Here the goal is a substitution energy of 5.6 eV, to within 0.3 eV, and the candidates are 12 nitrogen-doped crystals. Using SevenNet-l3i5 in SevenNet, we calculate them one at a time.

From previous calculations, the candidates have these values of change in volume per atom:

```
candidate	crystal structure	defect	change in volume (%)
Mg2SiO4	P-3m1	N-doped, cell of 42 atoms	0.203
Zr2HfTiO8	P2	N-doped, cell of 48 atoms	0.482
SrCa2Cu3O6	Cmmm	N-doped, cell of 24 atoms	0.295
SrGePbO4	P2_12_12_1	N-doped, cell of 28 atoms	-0.123
Ba2CuO3	Immm	N-doped, cell of 30 atoms	0.487
Al2O3	R-3c	N-doped, cell of 40 atoms	0.645
Sr2PdO3	Immm	N-doped, cell of 30 atoms	0.625
CeO2	fluorite	N-doped, cell of 24 atoms	0.242
SrPd3O4	Pm-3n	N-doped, cell of 32 atoms	-0.218
Ge7C	P-43m	N-doped, cell of 32 atoms	-0.038
Sr2MgB2S6	C2/m	N-doped, cell of 33 atoms	-1.714
TiC	rock salt	N-doped, cell of 32 atoms	-0.413
```

Among nitrogen-doped crystals, a larger change in volume per atom has mostly gone together with a higher substitution energy in earlier results. That helps decide which candidate to try. Our first calculation, for N-doped Ge7C, gives -0.9 eV. That falls short of the target, which points to a larger change in volume per atom. The choice is N-doped Al2O3, with a change in volume per atom of 0.645 %, and it comes out at 5.6 eV. So this is the crystal we set out to find, and it took two runs to get there.